The biaxial strain in the (001) plane that gives K3Sb (Fm-3m) a chosen volume per atom

At which biaxial strain in the (001) plane does the volume per atom of K3Sb (Fm-3m) reach 37.02 Å³? A deviation of 0.03 Å³ is allowed. The runs use r2SCAN in GPAW 26.7.0. The settings at which a calculation may be performed are restricted to -3, -2, -1 and 0 %.

Start at 0 %. The result is 37.45 Å³. So far the result was too high. It is known that stretching a crystal usually gives it more volume. That pointed to -2 % as the next setting. The run gave 37.03 Å³. The target is 37.02 Å³, and this is within the tolerance. We stop here.